We looked for the strain along [010] under uniaxial stress at which the transverse strain of Sr2ZnWO6 (P2_1/c) comes to −0.23 %, give or take 0.05 %. All runs were done with PBEsol in VASP. Keep in mind that results exist only at -1.5, -0.75, +0.75 and +1.5 %.

Starting at +1.5 %, we get −0.44 %. The value so far is too low. Since a crystal that is stretched in one direction usually shrinks across it, the next setting to try is −0.75 %, which gives 0.23 %. Drawing a straight line through the last two results puts the target near +0.79 %. The nearest setting we can use is +0.75 %, with a result of −0.22 %. That is within the tolerance, so the search stops here.